This record follows a search for the strain along [111] under uniaxial stress that brings the volume per atom of BaPtP (P2_13) to 23.127 Å³, within 0.030 Å³. All runs used PBEsol in GPAW 26.7.0. Calculations are available only at the following settings: -3, -1.5, 0, +1.5 and +3 %.

We start at +1.5 %, which gives 23.277 Å³. Given that the value is too high and that stretching a crystal usually gives it more volume, the appropriate next setting is −1.5 %. It yields 23.007 Å³. A straight line through the two latest points meets the target at roughly −0.2 %, so the next run is at the nearest available setting, 0 %. It yields 23.139 Å³. The result lies within the tolerance, and no further runs are needed.